The search covers 14 films with (010) faces. The goal is an ionisation energy of 5.74 eV, within 0.08 eV. Each candidate is calculated in turn with PBEsol in GPAW.

Earlier calculations give the mean nearest-neighbour distance for each candidate. They are listed below.

```
candidate,crystal structure,film,mean nearest-neighbour distance (Å)
Si4GeC(010),Imm2,3.6 Å,2.075
Ge5Te4S(010),Cm,4.1 Å,2.653
Ga2Se3(010),Cc,5.8 Å,2.366
AlIn2Sb2P(010),Cm,8.8 Å,2.520
Al5InP6(010),Cm,11.7 Å,2.363
Cd2HgTe2S(010),Imm2,6.7 Å,2.638
In4AsP3(010),Cm,4.2 Å,2.494
Ge5Te3S2(010),Cm,8.0 Å,2.578
TaVO5(010),P2_1/m,7.4 Å,1.769
SiO2(010),Cc,4.4 Å,1.639
AlGa3SbAs3(010),Cm,6.1 Å,2.480
Al2AsP(010),Pmc2_1,13.6 Å,2.385
AlGa2Sb3(010),Imm2,19.5 Å,2.642
ZnCd2SeS2(010),Imm2,12.1 Å,2.392
```

In films with (010) faces, mean nearest-neighbour distance and ionisation energy mostly move in opposite directions, according to earlier results. So a larger mean nearest-neighbour distance points to a lower ionisation energy. This guides the choice.

The first candidate is AlGa2Sb3(010). Its ionisation energy comes out at 4.63 eV.

This is below the target. A candidate with a smaller mean nearest-neighbour distance is needed, and Al5InP6(010) (2.363 Å) is chosen. It gives 5.67 eV.

This crystal meets the target of 5.74 eV. The search stops here.